Problem: at which biaxial strain in the (0001) plane does the density of Co3Mo (P6_3/mmc) reach 9.97 g/cm³, within 0.01 g/cm³? Calculations with PET-OMat-S in UPET answer this. The setting must be one of -0.5, 0, +0.5 and +1 %, as no other runs are possible.

Starting at 0 %, the result is 9.90 g/cm³.

Known from physics: stretching a crystal usually lowers its density. With the current value too low, the search moves to −0.5 % and obtains 9.97 g/cm³.

That result is close enough to the target of 9.97 g/cm³, and the search stops after two runs.